This section traces a search for the pressure at which the lattice parameter a of CaAl2 (cubic Laves) equals 7.9275 Å, within 0.0040 Å, based on PBEsol calculations performed in VASP. No settings other than 0, 0.5, 1 and 2 GPa were considered in the runs.

A first calculation at 0 GPa gives a value of 7.9489 Å. The current value is too high, and the physics offers a clear guide here: pressure usually shortens the lattice parameters. Following this, the search turns to 1 GPa, where the value is 7.9059 Å. From a linear estimate based on the last two runs, the target should lie near 0.50 GPa. A run at the nearest available setting, 0.5 GPa, gives 7.9271 Å. This meets the target of 7.9275 Å within the tolerance, which concludes the search after three runs.

For reference, all of these runs are collected in the following table in the order they were made.

| pressure (GPa) | a (Å) |
|---|---|
| 0 | 7.9489 |
| 1 | 7.9059 |
| 0.5 | 7.9271 |